For Zr2TeN (Pmm2), the Fermi velocity is to be brought to 2.99 ×10⁵ m/s, within 0.03 ×10⁵ m/s, by choosing the biaxial strain in the (100) plane. Calculations with PBE in GPAW 26.7.0 at different settings settle the question. Here the available settings are -3, -1.5, 0, +1.5 and +3 %, and results exist for no others.

A first calculation at 0 % yields 2.90 ×10⁵ m/s.

Since the result is too low and a single point gives no direction, a second run at +3 % is needed. It yields 2.60 ×10⁵ m/s.

Drawing a straight line through the last two results, we expect the target near -0.9 %. We therefore run at -1.5 %, the closest available setting, and obtain 3.05 ×10⁵ m/s.

The target of 2.99 ×10⁵ m/s lies between the results for -1.5 % and 0 %, which are neighbouring settings, yet neither result is within the tolerance. The closer of the two is -1.5 %, with 3.05 ×10⁵ m/s, and a straight line between the two results reaches the target at about -0.9 %.